Target: a volume per atom of 29.50 Å³, within 0.40 Å³, from a pool of 15 crystals that contain indium. Each run covers one candidate, using PBE+D3(BJ) in CP2K.

For guidance, the known mean atomic mass of every candidate is listed here.

\begin{tabular}{lrr}
\hline
candidate & structure & mean atomic mass (u) \\
\hline
GaInSbAs & Pmm2 & 95.31 \\
GaInS3 & R-3 & 56.14 \\
GaIn4As3P2 & Imm2 & 81.57 \\
In5SbAs2P2 & Imm2 & 90.77 \\
Ca2LiIn & Heusler & 50.48 \\
AlIn4B3Sb4As4 & Imm2 & 81.59 \\
In4BSb3As2 & Cm & 98.52 \\
In4Bi3Sb & I4mm & 151.00 \\
AlGaIn2As4 & R3m & 78.25 \\
Al3Ga2InN6 & Cm & 34.94 \\
AlIn2SbP2 & P3m1 & 73.39 \\
In2Cu & CdI2 type & 97.73 \\
In3Sn & I4/mmm & 115.79 \\
InAs & rock salt & 94.87 \\
Ga2InSb3 & I-4m2 & 103.26 \\
\hline
\end{tabular}

Earlier results for crystals that contain indium show that those with a higher mean atomic mass mostly have a larger volume per atom. This guides the choice of candidates.

We start with Al3Ga2InN6, which gives 11.67 Å³. Below target, so we choose a higher mean atomic mass. In4Bi3Sb (151.00 u) gives 29.38 Å³. Here the search ends, since this is the crystal that was looked for.